We look for a net spin moment per atom of 0.73 μB, within 0.03 μB, among 9 films that contain ruthenium. The net spin moment per atom is calculated with PBEsol in SIESTA, one candidate at a time. We already know the density of states near the Fermi level of each candidate from earlier calculations:

```
candidate         crystal structure                     film  DOS within 0.2 eV of the Fermi level (states/eV per atom)
Ta10CoRuMo8(110)                  –   9 Å, Ru at the surface                                                       0.80
CoCu2Ru(11-20)                 P3m1                    5.1 Å                                                       0.98
FeRu2Si(110)                Heusler                    4.2 Å                                                       1.35
Ta2CoRu(110)                 P4/mmm                    6.4 Å                                                       0.83
CrRu2Si(110)                Heusler                    8.3 Å                                                       0.92
V3CoRu2(110)                      –  13 Å, Co at the surface                                                       1.40
CoRu(11-20)                    R-3m                    5.2 Å                                                       1.52
LiZn2Ru(100)                      –   7 Å, Li at the surface                                                       0.61
Zn2CdRu(100)                      –   7 Å, Cd at the surface                                                       0.60
```

Earlier results give us a rule of thumb for films that contain ruthenium. When the density of states near the Fermi level is higher, the net spin moment per atom is mostly larger too. This guides which candidate we try.

1. We begin with Ta10CoRuMo8(110) and get 0.04 μB.
2. The result is too low. We move to a higher density of states near the Fermi level and take CoRu(11-20) (1.52 states/eV per atom). It gives 0.74 μB.

It meets the target within the tolerance. We have found our crystal.